Goal: the biaxial strain in the (010) plane that brings the band gap of Sc2AlGaO6 (Cm) to 3.488 eV, within 0.020 eV. Each run is a calculation with rSCAN in VASP. These calculations start from structures relaxed earlier with PBE. For reference, the settings that can be run are -2.4, -1.2, 0, +1.2 and +2.4 %. Values in between cannot be computed directly.

First run: at 0 %, the value is 3.323 eV. The value is too low, but one point does not show the direction. I try −1.2 % next, which gives 3.409 eV. A straight line through the last two runs reaches the target at about −2.3 %. The nearest available setting is −2.4 %, which gives 3.483 eV. This meets the target of 3.488 eV within the tolerance, which ends the search.